Picking a crystal by its formation energy from crystals that contain titanium

I look among 13 crystals that contain titanium for one with a formation energy of −3.101 eV/atom, within 0.100 eV/atom. Each candidate is calculated separately with LDA in the unnamed plane-wave code.

The table below lists the mean nearest-neighbour distance of each candidate, taken from earlier calculations.

| candidate | structure | mean nearest-neighbour distance (Å) |
|---|---|---|
| SrCaZrTiO6 | I-4 | 2.056 |
| Ti4VCrC4 | C2/m | 2.039 |
| SrCaZrTiO6 | P-42_1m | 2.068 |
| Ti2Ag | I4/mmm | 2.777 |
| ZrTiC2 | P4/mmm | 2.230 |
| Ti2AlPt2P | R3m | 2.505 |
| TiAl2BiO6 | P4/mmm | 1.949 |
| TiAl4W | Amm2 | 2.646 |
| TiVO3 | R3c | 1.949 |
| Sr2TiBiO6 | P4/mmm | 2.140 |
| TiNbVMoO8 | Cm | 1.867 |
| TiSiO4 | P-6m2 | 1.652 |
| Ti4Fe8Sn3C | Pm-3m | 2.419 |

For crystals that contain titanium, a larger mean nearest-neighbour distance has mostly gone with a higher formation energy in earlier results, and this guides my choice.

I start with TiAl4W. The calculation gives −0.230 eV/atom. I need a lower value, so I go to a crystal with a smaller mean nearest-neighbour distance. For TiAl2BiO6, with 1.949 Å, I get −2.478 eV/atom. A straight line through the last two results puts the target at a mean nearest-neighbour distance of about 1.756 Å. Of the candidates left, TiSiO4 comes nearest (1.652 Å), and it gives −3.149 eV/atom. This is the crystal I was looking for, so the search ends after three runs.